Among 14 crystals of space group I-4, we want one with a minimum direct gap of 1.8 eV, accepting a deviation of up to 0.1 eV. The candidates are run one by one with AM05 in SIESTA.

Earlier calculations already give the formation energy for every candidate. These values are collected here.

| candidate | formation energy (eV/atom) |
|---|---|
| NaAl2AgTe4 | -0.43 |
| LaYNb2O8 | -3.28 |
| ZnIn2Te4 | -0.32 |
| LiAl2AgTe4 | -0.46 |
| AlGaAg2S4 | -0.64 |
| Na2AlGaS4 | -1.13 |
| ZrHfTiSiSe8 | -0.90 |
| Ga2CdO4 | -1.57 |
| AlGaAu2S4 | -0.44 |
| ZrHfTiSiS8 | -1.22 |
| LaLuNb2O8 | -3.25 |
| ZrHfTiSiO8 | -3.36 |
| In2CdTe4 | -0.33 |
| CaIn2Te4 | -0.60 |

Within crystals of space group I-4, earlier results link a higher formation energy to a smaller minimum direct gap in most cases. This relation shapes the choice of candidates.

We started with NaAl2AgTe4, which gives 1.6 eV.

Too low. We therefore moved to a lower formation energy and took CaIn2Te4, with -0.60 eV/atom. It yields 1.5 eV.

This is a step away from the target. CaIn2Te4 does not follow the rule of thumb, so the formation energy cannot be the whole story. Since the value is too low, we picked ZrHfTiSiSe8, which has a lower formation energy of -0.90 eV/atom. The result is 0.2 eV.

For ZrHfTiSiSe8 the value went the wrong way, which shows that the formation energy alone does not decide the outcome. Since the value is too low, we picked Ga2CdO4, which has a lower formation energy of -1.57 eV/atom. The result is 1.8 eV.

This is within the tolerance, so this crystal is the one sought.